## Locating a target mean nearest-neighbour distance among crystals that contain silver

To find a crystal among 11 crystals that contain silver whose mean nearest-neighbour distance is 2.9700 Å, within 0.0300 Å, we run MACE-MPA-0 calculations in MACE 0.3.16 for one candidate at a time.

Below we list the mean atomic mass of all candidates, which is already known.

```
candidate   structure  mean atomic mass (u)
Ag5SnPbO6        P312                 73.94
AgPt             P3m1                151.48
Ag3Pd           P-6m2                107.51
Hf2AlAgO6      P4/mmm                 58.78
AlCoAg           I4mm                 64.59
AgRu             Cmmm                104.47
GaCd2AgO4         I-4                 58.30
AlCd2AgTe4         Pm                108.76
MgAg2GeSe4       Aem2                 78.57
AgPt5          P4/mmm                180.54
Ag2AuSn          Amm2                132.85
```

Earlier results for crystals that contain silver show that those with a higher mean atomic mass mostly have a larger mean nearest-neighbour distance. This guides the choice of the next candidate. The search opens with MgAg2GeSe4, whose mean nearest-neighbour distance is 2.5041 Å. The value lies below the target, so the next candidate should have a higher mean atomic mass. We choose Ag2AuSn (132.85 u) and obtain 2.9724 Å. This crystal is the one we were looking for, found after two runs.